Finding which of the crystals of two elements reach a wanted minimum direct gap

Here 9 crystals of two elements are screened for a minimum direct gap of 1.93 eV, within 0.20 eV. The minimum direct gap of each candidate is computed separately with HSE06 in PySCF 2.15.1. Structural relaxation preceded these calculations and was done with PBE. The candidates and their known mean atomic masses are listed below.

| candidate | mean atomic mass (u) |
|---|---|
| Si5Ge (P3m1) | 36 |
| CdS (wurtzite) | 72 |
| PbS (rock salt) | 120 |
| SrS (rock salt) | 60 |
| ZrC (zinc blende) | 52 |
| AlSb (wurtzite) | 74 |
| BaF2 (fluorite) | 58 |
| SiSn (P-6m2) | 73 |
| SiGe7 (P-43m) | 67 |

For crystals of two elements, earlier results link mean atomic mass and minimum direct gap. Those with a higher mean atomic mass mostly have a smaller minimum direct gap. This relation guides the choice.

The first candidate is AlSb. Its minimum direct gap comes out as 1.48 eV.

Since the result is too low, CdS is chosen next for its lower mean atomic mass of 72 u. It yields 1.86 eV.

The result meets the target of 1.93 eV within the tolerance. This crystal is the one sought, and the search ends after two runs.